For ZrSi2 (Cmcm), the share of Si replaced by Ge is varied until the lattice parameter b reaches 3.6774 Å within 0.0020 Å. Each run is a PET-MAD-S 1.6 calculation in UPET. The data set covers 0, 12.5, 62.5, 87.5 and 100 % and no intermediate settings.

First, at 62.5 %: 3.7227 Å. Too high so far. A single point cannot tell which way the value moves, so another run is made at 12.5 %, giving 3.6777 Å. With the target of 3.6774 Å met within the tolerance, the search ends.